Searching crystals that contain boron for a target minimum direct gap

In this example we had 11 crystals that contain boron and wanted to find one with a minimum direct gap of 1.60 eV, within 0.10 eV. We calculated the minimum direct gap with rSCAN in GPAW, one candidate at a time. We did not relax the structures in this step. They had already been relaxed with PBE.

The mean atomic mass of each candidate was known beforehand and is listed below.

| candidate | structure | mean atomic mass (u) |
|---|---|---|
| BP | zinc blende | 20.9 |
| GaInB2N4 | P-42m | 32.8 |
| GaBSbAs | R3m | 69.3 |
| Al4InBN6 | P3m1 | 26.5 |
| B2PN | P3m1 | 16.7 |
| Al3Ga2BP6 | P3m1 | 34.8 |
| Al4GaBN6 | P3m1 | 22.7 |
| AlGaBN3 | P3m1 | 24.9 |
| B4SbP3 | P-43m | 32.2 |
| InBP2 | R3m | 46.9 |
| AgBS2 | I-42d | 45.7 |

We used a trend seen in earlier results for crystals that contain boron: those with a higher mean atomic mass mostly had a smaller minimum direct gap. This guided which candidate we picked.

We started with InBP2. Its minimum direct gap was 0.36 eV.

The result was below the target. We therefore picked B4SbP3, with a lower mean atomic mass of 32.2 u, and got 1.12 eV.

Using a linear estimate from the last two results, we expected the target at a mean atomic mass of about 22.9 u. Among the remaining candidates, Al4GaBN6 was nearest, at 22.7 u. It gave 4.01 eV.

Since the value was too high, the next candidate needed a higher mean atomic mass. We took Al4InBN6 (26.5 u), which gave 1.62 eV.

This crystal met the target of 1.60 eV within the tolerance, so we stopped.